Target maximum zone-centre phonon frequency without LO shift: a search over crystals that contain molybdenum

Among 10 crystals that contain molybdenum, which reaches a maximum zone-centre phonon frequency without LO shift of 173.1 cm⁻¹ to within 20.0 cm⁻¹? Calculations with MACE at the MACE-MPA-0 level, one crystal at a time, decide it.

Known values of the mean atomic mass for the candidates:

```
candidate     structure  mean atomic mass (u)
ZrTiMoN3           P3m1                  46.2
RuMo2Si6          P-3m1                  51.3
MoSi2            I4/mmm                  50.7
CoRu2Mo          P4/mmm                  89.3
Ti2CoMo          P4/mmm                  62.7
Ta2Co11NiMo2       Amm2                  78.8
TiMoB4             Pmmm                  31.2
MoP2               Pa-3                  52.6
W4MoN5            P-6m2                  90.1
MoSnSe4            Imma                  88.4
```

The choice is guided by earlier results for crystals that contain molybdenum: where the mean atomic mass is higher, the maximum zone-centre phonon frequency without LO shift is mostly lower. For Ta2Co11NiMo2, the first candidate, the result is 257.1 cm⁻¹. Since the value is too high, we pick MoSnSe4 with its higher mean atomic mass (88.4 u) and obtain 188.6 cm⁻¹. That is within tolerance. This crystal is the one looked for, and the search ends.